Search over share of Si replaced by Ge for the target lattice parameter a of Si3N4 (P6_3/m)

This entry tracks a search for the share of Si replaced by Ge that brings the lattice parameter a of Si3N4 (P6_3/m) to 7.81 Å, within 0.02 Å, using PET-OMat-S calculations in UPET. Bear in mind that we can only look at 0, 33.3, 50, 83.3 and 100 %, since those are the settings for which runs can be done here.

A first calculation at 100 % yields 8.13 Å. The first run sat at one end of the available settings and its value came out too high. That leaves only the settings on one side, so the next run uses 50 %, which gives 7.90 Å. From the last two runs, a linear estimate places the target at about 30 %. At 33.3 %, the closest available setting, the result is 7.81 Å. That meets the target within the tolerance, which ends the search after three runs.